**Screening crystals of space group I-42m for a target mean nearest-neighbour distance**

Goal: a mean nearest-neighbour distance of 2.693 Å, within 0.020 Å, among 9 crystals of space group I-42m. Candidates are run singly with LDA in SIESTA.

The candidates, with their known mean atomic mass:

| candidate | mean atomic mass (u) |
|---|---|
| NaAg2BiTe4 | 119.76 |
| Si7Ge | 33.65 |
| In4GeP2Te | 90.18 |
| Zn2AlAgSe4 | 72.69 |
| NiSi3P4 | 33.36 |
| AlCu2AgTe4 | 96.54 |
| SiSn7 | 107.38 |
| Zn2AlAgS4 | 49.23 |
| Zn2AlAgTe4 | 97.00 |

Among crystals of space group I-42m, a higher mean atomic mass has mostly gone with a larger mean nearest-neighbour distance in earlier results. The search uses this to choose candidates.

The first candidate is In4GeP2Te, with a mean nearest-neighbour distance of 2.600 Å. The result is below target. Next is Zn2AlAgTe4, with a higher mean atomic mass of 97.00 u, giving 2.633 Å. Estimating linearly, the target corresponds to a mean atomic mass of about 109.40 u. SiSn7, at 107.38 u, is run next and gives 2.861 Å. The results and the guiding rule place the required mean atomic mass between 97.00 u and 107.38 u, for a target of 2.693 Å. No remaining candidate has a mean atomic mass in that range, so the search ends here. The nearest value obtained was 2.633 Å, for Zn2AlAgTe4.